### Tuning the volume per atom of SiO2 (P6_3/mmc) through the pressure

Calculations with r2SCAN in GPAW 26.7.0 are used to find the pressure at which SiO2 (P6_3/mmc) has a volume per atom of 17.15 Å³, to within 0.03 Å³. At settings other than 0, 2, 4 and 6 GPa, no runs could be done.

Starting at 2 GPa gives a value of 16.96 Å³.

Up to this point the value was too low. It is known that pressure lowers the volume per atom, so the search moved to 0 GPa and obtained 17.16 Å³.

The difference from the target is within the tolerance, and the search was complete after two runs.

An interpolation between the runs gives about 0.10 GPa as the setting for exactly 17.15 Å³.